Screening of crystals that contain titanium by Debye temperature

Among 13 crystals that contain titanium, the one with a Debye temperature of 462 K, within 20 K, was sought. The Debye temperature was calculated for one candidate at a time with PET-OMat-S in UPET.

Each candidate's mean atomic mass, known beforehand, is shown below.

| candidate | structure | mean atomic mass (u) |
|---|---|---|
| ScTiB4 | Immm | 22.68 |
| Ti3VW2N6 | Amm2 | 53.86 |
| HfTi2VN4 | P2/m | 47.65 |
| TiO | Pm-3m | 31.93 |
| Ti2MnRh | P4/mmm | 63.40 |
| Sc2TiRu3 | P-3m1 | 73.50 |
| LaEuTi2O6 | P4/mmm | 48.26 |
| TiZn2 | cubic Laves | 59.54 |
| Ti3CdN | Pm-3m | 54.00 |
| Ti6NbCu4Mo | Pmmm | 60.85 |
| ZrTiTa2Si4 | Pmmm | 76.67 |
| ZrTiIrMo | F-43m | 106.82 |
| TiTaCo2 | P4/mmm | 86.67 |

Earlier results for crystals that contain titanium show that those with a higher mean atomic mass mostly have a lower Debye temperature. This relation was used to guide the choice of candidates.

The first candidate is TiZn2, whose Debye temperature was calculated as 418 K. This result is too low, so a candidate with a lower mean atomic mass was taken next: Ti3CdN, with a mean atomic mass of 54.00 u. It gave 457 K. The result matches the target of 462 K, and the search among the crystals was ended.